We wanted to find the thickness of a film with (11-20) faces at which the density of states near the Fermi level of TiTaNbC3 (P3m1) came to 0.500 states/eV per atom, within 0.007 states/eV per atom, and answered this with r2SCAN calculations in the unnamed plane-wave code. Calculations were limited to the settings 4.6, 6.2, 7.7 and 9.3 Å.

At 9.3 Å, the first calculation gave 0.358 states/eV per atom.

With the first run at the end of the available range and its result too low, every remaining candidate lay on one side. We took 6.2 Å next and obtained 0.440 states/eV per atom.

The last step went the right way but not far enough, so the next run was made further on, at 4.6 Å. It gave 0.497 states/eV per atom.

The value was within the tolerance of the target, which ended the search.